This section searches 12 crystals of four elements for one whose maximum zone-centre phonon frequency without LO shift equals 485 cm⁻¹, allowing a deviation of 10 cm⁻¹. Each candidate is calculated separately in CP2K with PBE+D3(BJ). Earlier calculations provide the mean nearest-neighbour distance for every candidate. These values are collected below.

| candidate | structure | mean nearest-neighbour distance (Å) |
|---|---|---|
| GaIn2AsP2 | Imm2 | 2.45 |
| AlGaInAs3 | P3m1 | 2.49 |
| Cd6Te3SeS2 | P31m | 2.64 |
| InBSbAs | R3m | 2.28 |
| RbKSn2I6 | P4/mmm | 3.36 |
| SrGe2PbO6 | P4/mmm | 2.09 |
| Cd3HgSe2S2 | Pmm2 | 2.59 |
| AlInSbN | P3m1 | 2.16 |
| GaInBiP | R3m | 2.51 |
| AlInSbP | P3m1 | 2.49 |
| Al3BSbAs3 | Ima2 | 2.30 |
| InTlSbN | P3m1 | 2.41 |

In selecting candidates, use is made of the observation, based on earlier results for crystals of four elements, that a larger mean nearest-neighbour distance is mostly associated with a lower maximum zone-centre phonon frequency without LO shift. For GaIn2AsP2, the first crystal considered, the maximum zone-centre phonon frequency without LO shift comes out as 357 cm⁻¹. This value is too low, so a crystal with a smaller mean nearest-neighbour distance is considered next: AlInSbN, whose mean nearest-neighbour distance is 2.16 Å. It gives 655 cm⁻¹. A linear estimate from the last two results puts the target near a mean nearest-neighbour distance of 2.33 Å. The closest remaining candidate is Al3BSbAs3 (2.30 Å), which yields 529 cm⁻¹. A straight line through the last two results places the target at a mean nearest-neighbour distance of about 2.35 Å. Of the remaining candidates, InTlSbN comes nearest, with 2.41 Å, and it gives 488 cm⁻¹. The target is met by InTlSbN, at 488 cm⁻¹, after four runs in total.